The lattice parameter a of BaSnCO (P3m1) depends on the pressure. Which pressure gives 3.711 Å, within 0.003 Å? PBEsol calculations in VASP are used to find out. Runs are available only at 0, 1, 2, 3 and 4 GPa.

Run 1 at 0 GPa gives 3.776 Å. So far the value is too high. The search moves to 2 GPa because pressure usually shortens the lattice parameters. Result: 3.741 Å.

A linear estimate from the last two runs puts the target at about 3.7 GPa. The next run is at 4 GPa, the nearest setting. Result: 3.712 Å. This meets the target of 3.711 Å. No further runs.